**The bulk modulus of crystals of space group P4mm: a search for a set value**

We look for a bulk modulus of 152.8 GPa, within 4.0 GPa, among 8 crystals of space group P4mm. Each candidate is calculated separately. The method is PET-OMat-S, the program UPET 0.3.1.

Earlier calculations give the volume per atom of each candidate. The table below lists them.

```
candidate,volume per atom (Å³)
Mn2Ni3Cu3,11.8
TaAlCoIr,14.0
Ti3Al3RhRu5,14.1
HfNb2WN2,13.6
Pd2SiGe,15.3
Co3Pd3Sb2,14.8
VCr2WN2,10.3
Al3NiCuIr,13.0
```

Among crystals of space group P4mm, a larger volume per atom mostly goes with a lower bulk modulus. Earlier results show this. It guides our choice.

First we calculate VCr2WN2. Its bulk modulus is 295.9 GPa. The value is above the target. Next comes Co3Pd3Sb2, whose volume per atom is larger at 14.8 Å³. The result is 136.8 GPa. The straight line through the last two results reaches the target at a volume per atom of about 14.3 Å³, and Ti3Al3RhRu5 (14.1 Å³) is closest among those left. It gives 197.0 GPa. No crystal was found. The wanted volume per atom lies between 14.1 Å³ and 14.8 Å³, judging by the results and the rule that guided the search. The untried candidates all fall outside this range. The closest was Co3Pd3Sb2, with 136.8 GPa.